Finding the strain along [0001] under uniaxial stress at which Al4Pt3Ir (R3) reaches a given transverse strain

We want to find the strain along [0001] under uniaxial stress that brings the transverse strain of Al4Pt3Ir (R3) to 0.34 %, with a tolerance of 0.07 %, using PBEsol calculations in the unnamed plane-wave code. The setting cannot be varied freely here, because results can be obtained at -2, -1, +1 and +2 % and at no other values.

We begin at -2 % and obtain 0.72 %. At this stage the value is too high. It is known that a crystal that is stretched in one direction usually shrinks across it, and so the setting +1 % should bring the value closer to the target. The run gives -0.34 %. If the last two results are joined by a straight line, the target falls at about -0.9 %. We calculate at -1 %, the available setting nearest to it, and get 0.35 %. That is close enough to 0.34 % to meet the tolerance, and the search is therefore finished.